### Screening crystals of space group R-3 that contain oxygen for a chosen Young's modulus

The search covers 10 crystals of space group R-3 that contain oxygen, looking for a Young's modulus of 159.0 GPa within 4.0 GPa, and each candidate is calculated individually with MACE-MPA-0 in MACE. Earlier calculations already give the volume per atom for every candidate, as listed here:

<table>
<tr><th>candidate</th><th>volume per atom (Å³)</th></tr>
<tr><td>BaTiAl2O6</td><td>13.965</td></tr>
<tr><td>SiPbB2O6</td><td>10.612</td></tr>
<tr><td>Bi2TeO6</td><td>16.430</td></tr>
<tr><td>La4Zr3O12</td><td>14.108</td></tr>
<tr><td>AlIn2RuO6</td><td>11.172</td></tr>
<tr><td>Li2PtOsO6</td><td>10.280</td></tr>
<tr><td>Na2NbOsO6</td><td>11.964</td></tr>
<tr><td>MgHfO3</td><td>11.808</td></tr>
<tr><td>Sr2LaIrO6</td><td>15.174</td></tr>
<tr><td>FeNiGe2O6</td><td>11.385</td></tr>
</table>

For crystals of space group R-3 that contain oxygen, earlier results show that the Young's modulus is mostly lower where the volume per atom is larger, so the search follows that trend.

The search begins with Bi2TeO6, for which the Young's modulus is 34.7 GPa.

Being too low, this calls for a candidate with a volume per atom that is smaller. AlIn2RuO6, at 11.172 Å³, gives 161.0 GPa.

This is the one we were after, which ends the search after two runs.